Finding the biaxial strain in the (0001) plane that gives Zr2TiN3 (P-3m1) the wanted mean nearest-neighbour distance

For Zr2TiN3 (P-3m1), I'm looking for the biaxial strain in the (0001) plane that gives a mean nearest-neighbour distance of 2.2035 Å ± 0.0007 Å, using PBEsol in VASP. The runs are limited to the following settings: -1.5, -1, -0.5 and 0 %.

Starting point 0 %, result 2.2075 Å. Stretching a crystal usually moves its atoms apart. Given that the value is too high, -1 % is the sensible next setting, and it gives 2.1988 Å. Drawing a straight line through the last two results puts the target near -0.46 %. I ran the nearest setting, -0.5 %, and got 2.2031 Å. That meets the target of 2.2035 Å within the tolerance. The search is finished.

Here are all the runs described above, in the order they were made.

| strain (%) | mean nearest-neighbour distance (Å) |
|---|---|
| 0 | 2.2075 |
| -1 | 2.1988 |
| -0.5 | 2.2031 |